# Search among crystals of space group I-4m2 for a given mean nearest-neighbour distance

Sought among 11 crystals of space group I-4m2: a mean nearest-neighbour distance of 2.91 Å, within 0.03 Å. Candidates are calculated one at a time with PET-OMAD-S in UPET.

The candidates with their known mean atomic mass:

| candidate | mean atomic mass (u) |
|---|---|
| Mg2Zn2CdS5 | 45.21 |
| LaLuV2O8 | 45.31 |
| GeBi2Te2Se2 | 129.10 |
| AlGa2As2P | 57.87 |
| SiGeO4 | 27.45 |
| Zn8Te4Se3S | 81.40 |
| Ga5As2P3 | 59.14 |
| CoNiCuMo | 69.28 |
| YSc2GaN4 | 38.07 |
| Al2GaAs2N | 47.92 |
| Si4SnC5 | 29.11 |

Earlier results for crystals of space group I-4m2 show that a higher mean atomic mass mostly goes with a larger mean nearest-neighbour distance. This guides the choice of candidates.

1. Starting with CoNiCuMo: mean nearest-neighbour distance 2.51 Å.
2. Since the target is undershot, the next candidate is Zn8Te4Se3S, whose mean atomic mass is higher at 81.40 u, and it returns 2.47 Å.
3. Contrary to the rule of thumb, Zn8Te4Se3S moved the result away from the target. Something besides mean atomic mass matters here. The search goes on. Since the result falls short, the next pick has a higher mean atomic mass: GeBi2Te2Se2 at 129.10 u, yielding 2.91 Å.

Close enough to 2.91 Å, so this is the crystal sought.